This memo reports a search for the strain along [001] under uniaxial stress at which Sr2HfFeO6 (Fm-3m) has a mean nearest-neighbour distance of 2.0827 Å, to within 0.0009 Å. All runs use PBE in the unnamed plane-wave code. Runs are available only at -2, -1, 0, +1 and +2 %.

At +2 %, the starting point, the result is 2.0913 Å. At this stage the value is too high. Given that stretching a crystal usually moves its atoms apart, +1 % is the setting to try. It returns 2.0907 Å. The trend is right but the step was too small, so -1 % was tried next, giving 2.0822 Å. That is within tolerance of the target, so the search stops here. Between the runs, interpolation puts exactly 2.0827 Å at about -0.88 %.